**Biaxial strain in the (100) plane and the density of TiAl (P4/mmm)**

MACE-MPA-0 calculations in MACE 0.3.16 locate the biaxial strain in the (100) plane that gives TiAl (P4/mmm) a density of 3.72 g/cm³, within 0.01 g/cm³. The setup permits calculations at -2.4, -1.2, 0, +1.2 and +2.4 % and at no other settings.

We start at −2.4 % and obtain 3.97 g/cm³. The current result is too high, and stretching a crystal usually lowers its density. The search therefore tries −1.2 % next and obtains 3.91 g/cm³. From the last two runs, a linear estimate gives about +2.6 %. The closest setting is +2.4 %, and it gives 3.72 g/cm³. That meets the target of 3.72 g/cm³ within the tolerance, and the search stops.